## Finding a crystal with a given longitudinal speed of sound among crystals of space group P4/mmm

Among 16 crystals of space group P4/mmm, which one has a longitudinal speed of sound of 5.642 km/s, within 0.100 km/s? To answer this, we calculate the longitudinal speed of sound with r2SCAN in the unnamed code, one candidate after another. Each candidate's volume per atom is available from earlier calculations. These values appear in the table that follows.

\begin{tabular}{lr}
\hline
candidate & volume per atom (Å³) \\
\hline
BaCaSn2O6 & 13.513 \\
Ti2TaNbC4 & 10.696 \\
FeNiPd2 & 13.274 \\
Hf2CN & 12.034 \\
Al4Ni3Ru & 12.148 \\
NiSiGe & 14.170 \\
GaRh5P & 13.930 \\
AgPt & 16.193 \\
SrCaO2 & 15.589 \\
Cu2PtW & 13.787 \\
LaSc2S4I & 30.777 \\
Al2RhIr & 13.299 \\
V2AlFe3 & 11.632 \\
LaSc2S4Cl & 28.672 \\
LaSc2S4Br & 29.510 \\
CaHf2PbO6 & 13.853 \\
\hline
\end{tabular}

We draw on earlier results for crystals of space group P4/mmm. In these, a larger volume per atom usually comes with a lower longitudinal speed of sound. The search is guided accordingly.

We begin with AgPt. The result is 3.861 km/s. The value is too low. A smaller volume per atom is called for, so Ti2TaNbC4 comes next (10.696 Å³). The result is 8.558 km/s. A linear estimate from the last two results points to a volume per atom near 14.109 Å³. The closest candidate left is NiSiGe, with 14.170 Å³. Its value is 5.593 km/s. This crystal meets the requirement, and the search ends.